This memo reports a search among 11 films with (10-10) faces for one with a surface energy of 3.1 J/m², to within 0.1 J/m². Candidates are calculated one after another with SevenNet-0 using SevenNet. Below are the candidates with their mean nearest-neighbour distance, obtained in earlier calculations.

```
candidate       crystal structure    film  mean nearest-neighbour distance (Å)
IrTe2(10-10)            CdI2 type  10.2 Å                               2.6299
ZrReSi(10-10)               P-62m  12.0 Å                               2.5797
TiReSi(10-10)               P-62m   7.9 Å                               2.5075
Li5Mg(10-10)                P-62m  18.3 Å                               2.9829
AlInS3(10-10)                 R-3   5.5 Å                               2.2786
Sc2AlN3(10-10)              P-3m1   8.1 Å                               2.0167
CdTe(10-10)              wurtzite  12.1 Å                               2.8146
TiMoC2(10-10)                R-3m   5.3 Å                               2.0011
MoC(10-10)              NiAs type  12.6 Å                               2.1627
TaN(10-10)              NiAs type  10.0 Å                               2.1809
CrMoC2(10-10)               P-3m1   7.3 Å                               2.0303
```

For films with (10-10) faces, earlier results link a larger mean nearest-neighbour distance to a lower surface energy in most cases. The choice of candidates follows that trend.

1. IrTe2(10-10) was calculated first and gives 0.4 J/m².
2. Next, TiMoC2(10-10), picked for its smaller mean nearest-neighbour distance of 2.0011 Å because the last value was too low. It returns 3.1 J/m².

This is the crystal the search was looking for, so it ends here.